Reaching a target density in Ni5Pd3 (Pm) by varying the biaxial strain in the (001) plane

To find the biaxial strain in the (001) plane at which Ni5Pd3 (Pm) has a density of 9.94 g/cm³, within 0.01 g/cm³, a series of SevenNet-0 calculations was run in SevenNet. Only the settings -1.2, 0, +1.2 and +2.4 % were available for the runs.

Starting from +1.2 %, the first result is 9.85 g/cm³. At this point the result is too low. It is known that stretching a crystal usually lowers its density. This points the search toward -1.2 %, where the value is 9.97 g/cm³.

The target lies between the results at -1.2 % and +1.2 %, so the next run is at 0 %, between the two. It gives 9.94 g/cm³. Since this falls within the tolerance, the search is finished.